# Finding the pressure that gives Si4Ge4SnC (R3m) a target density

The density of Si4Ge4SnC (R3m) depends on the pressure, and the task is to find the setting at which it equals 4.39 g/cm³ within 0.01 g/cm³. All calculations use GFN1-xTB in tblite 0.8.0. Only the settings 0, 1, 2 and 4 GPa are available for the runs.

As a starting point, a run at 0 GPa yields 4.20 g/cm³. Pressure raises the density, as is known from physics. With the current value too low, this fixes the side on which the next setting lies, and 2 GPa was therefore run. Its result was 4.31 g/cm³. Drawing a straight line through the last two runs places the target near 3.5 GPa. The closest setting that can be used is 4 GPa, and there the result is 4.40 g/cm³. This is within the tolerance, and the search ends here after three runs.